This memo sets out a search among 11 crystals of four elements for an effective electron mass of 0.410 mₑ within 0.010 mₑ, calculating one candidate at a time with r2SCAN+D3(BJ) in VASP. Relaxed structures from PBE+D3(BJ) served as the starting point for these calculations.

Earlier calculations give the following values of band gap for the candidates.

\begin{tabular}{lr}
\hline
candidate & band gap (eV) \\
\hline
BiSbSe2S (R3m) & 0.53 \\
GeSnSe2S2 (P2/m) & 0.49 \\
HgPbTeSe (P6\_3mc) & 0.57 \\
Al4Te2SeS (P31m) & 1.15 \\
MgPbI2Br2 (Pmm2) & 2.50 \\
Na4SrSe2F2 (P4/mmm) & 1.70 \\
GeSn2Se4S2 (Cm) & 0.47 \\
Na4SrS2F2 (P4/mmm) & 2.11 \\
Na4SrTe2F2 (P4/mmm) & 0.92 \\
Ga4Tl4Se5S3 (P3m1) & 0.35 \\
SnPbSbP (R3m) & 0.57 \\
\hline
\end{tabular}

Among crystals of four elements, a larger band gap has generally gone with a larger effective electron mass in earlier results, and the search is steered accordingly. Starting with Na4SrSe2F2, the effective electron mass comes out at 0.472 mₑ. Since the value is too high, the search moves to a smaller band gap and takes Al4Te2SeS (1.15 eV), which yields 0.548 mₑ. The result for Al4Te2SeS moved away from the target, contrary to the rule of thumb, so the band gap is not the only factor at work. Being too high, this points towards a smaller band gap. The candidate HgPbTeSe, with a band gap of 0.57 eV, gives 0.384 mₑ. Next comes Na4SrTe2F2, chosen for its larger band gap of 0.92 eV because the last result was too low, and it yields 0.416 mₑ. Na4SrTe2F2 gives 0.416 mₑ, which satisfies the target. In total, four runs were needed.